## Screening crystals of space group P4/mmm for a target density

The density of 9 crystals of space group P4/mmm is calculated one by one with PET-OMat-S (UPET 0.3.1) until one reaches 6.465 g/cm³ within 0.100 g/cm³.

Table of candidates with mean atomic mass, known in advance:

```
candidate    mean atomic mass (u)
NiCu5                          63
Ti2CuPt                        89
Nb2VMoSi8                      46
CaZrPt6                       163
MnFe5Co2Ni2                    57
Al5CoRu4                       60
Cd7Pb                         124
Sr2ZrTaO6                      54
Al5Ni2PtRu2                    65
```

Earlier results for crystals of space group P4/mmm show that a higher mean atomic mass mostly goes with a higher density. This guides the choice of candidates here. Began with MnFe5Co2Ni2, which gives 8.321 g/cm³. Too high, so the search moves to a lower mean atomic mass. Nb2VMoSi8, with 46 u, gives 5.496 g/cm³. Linear estimate: mean atomic mass about 50 u. Closest remaining candidate Sr2ZrTaO6 (54 u): 6.449 g/cm³. Accepted as the crystal looked for. Total: three runs.